Here the question is which crystal among 17 cobalt-doped crystals reaches a change in volume per atom of -0.517 %, within 0.060 %. We calculate the change in volume per atom candidate by candidate with r2SCAN in the unnamed code. The table below lists the distance to the site's neighbours of every candidate, taken from earlier calculations.

```
candidate,crystal structure,defect,mean distance to neighbours (Å)
Cu3PSe4,Pmn2_1,"Co-doped, cell of 32 atoms",2.3747
BiFeO3,R3c,"Co-doped, cell of 30 atoms",2.0300
VIr3,Cu3Au type,"Co-doped, cell of 32 atoms",2.6531
Pt2Si,I4/mmm,"Co-doped, cell of 24 atoms",2.6354
AlGaO3,R-3,"Co-doped, cell of 40 atoms",2.0183
YCuO2,R-3m,"Co-doped, cell of 28 atoms",1.8019
Mn3Al10,P6_3/mmc,"Co-doped, cell of 26 atoms",2.6067
AgI,zinc blende,"Co-doped, cell of 32 atoms",2.6268
AlAgO2,P6_3/mmc,"Co-doped, cell of 32 atoms",1.9267
Si9Ge,Cm,"Co-doped, cell of 30 atoms",2.2243
AlCu3Pt4,I4/mmm,"Co-doped, cell of 32 atoms",2.6559
NiB,Cmcm,"Co-doped, cell of 24 atoms",2.1139
NiSi2,fluorite,"Co-doped, cell of 48 atoms",2.3040
MgO,rock salt,"Co-doped, cell of 54 atoms",2.1238
Al5FeCu4,P4/mmm,"Co-doped, cell of 40 atoms",2.4508
MnFeNi6,Fm-3m,"Co-doped, cell of 32 atoms",2.4983
RuB2,Pmmn,"Co-doped, cell of 48 atoms",2.1206
```

We can guide the search with a trend seen in earlier results for cobalt-doped crystals: where the distance to the site's neighbours is larger, the change in volume per atom is mostly smaller.

We start with Co-doped Al5FeCu4, whose change in volume per atom comes out as -0.035 %. Because the value is above the target, we look for a larger distance to the site's neighbours and take Co-doped AlCu3Pt4 (2.6559 Å). Its result is -0.528 %. This matches the target of -0.517 %, so the search stops after two runs.